The task: find the pressure that gives MoSeO4 (Cmmm) a lattice parameter b of 3.2290 Å, within 0.0010 Å. We use PET-OMat-S in UPET. The available runs use 0, 2.5, 5 and 7.5 GPa, and nothing lies in between.

We start at 7.5 GPa and obtain 3.2222 Å. The current result is too low. Since pressure usually shortens the lattice parameters, the next run moves to 5 GPa, which gives 3.2287 Å. This lies within the tolerance, so the search stops after two runs.